How to screen crystals that contain antimony for a target effective electron mass

This search goes through 11 crystals that contain antimony to find one with an effective electron mass of 0.40 mₑ, within 0.02 mₑ. The effective electron mass is calculated with PBE+D3(BJ) in VASP, one candidate at a time.

Here is the band gap of every candidate, taken from earlier calculations:

```
candidate,structure,band gap (eV)
CuBiSbCl,P3m1,0.462
Bi2Sb2Te4SeS,Cm,0.299
BiSbTeSeS,R3m,0.732
Sb2AsPS6,Cm,1.210
Sb4Se3S3,P2_1/m,0.776
ScBi2SbS6,R3m,0.761
BiSbBr6,C2,2.285
BSbN2,R3,2.364
Cd2SbPS6,Cm,1.296
Bi2Sb6Te6SeS5,Pm,0.536
Bi2Sb2Te2Se3S,R3m,0.475
```

Among crystals that contain antimony, those with a larger band gap have mostly shown a larger effective electron mass in earlier results. That rule guides the choice here.

We begin with BiSbBr6. Its calculated effective electron mass is 0.61 mₑ. Because the result is too high, we choose Sb2AsPS6, whose band gap of 1.210 eV is smaller. Its result is 0.56 mₑ. The value lies above the target. A crystal with a smaller band gap is therefore next: Sb4Se3S3, whose band gap is 0.776 eV. It gives 0.39 mₑ. This is the crystal we were looking for, so the search is finished.